The question is which of 12 crystals of space group R-3 has a band gap of 2.0 eV, within 0.2 eV. The band gap is calculated for one candidate at a time with PBEsol in CP2K.

The mean atomic mass of each candidate is already known and is listed below.

```
candidate    mean atomic mass (u)
Al6TeO12                     25.3
ScGaO3                       32.5
ScAlO3                       24.0
La4ZrHf2O12                  62.9
ScInO3                       41.6
In6WO12                      56.0
CaZnC2O6                     22.5
AlGaSe3                      66.7
Co6Ir                        78.0
Li2MoGeS6                    37.5
HfZnO3                       58.4
Ba2TaBiO6                    76.1
```

Earlier results for crystals of space group R-3 show that those with a higher mean atomic mass mostly have a smaller band gap. This guides the choice of the next candidate. The first candidate is Al6TeO12, and its band gap comes out as 3.3 eV. Too high, so I pick ScInO3, whose mean atomic mass is higher at 41.6 u. Its result is 2.8 eV. A straight line through the last two results puts the target at a mean atomic mass of about 67.7 u. Of those left, AlGaSe3 comes nearest (66.7 u). It gives 0.0 eV. That is too low, so the next candidate should have a lower mean atomic mass: In6WO12, with 56.0 u. It gives 2.0 eV. With this, the crystal that meets the target of 2.0 eV is found, and the search ends.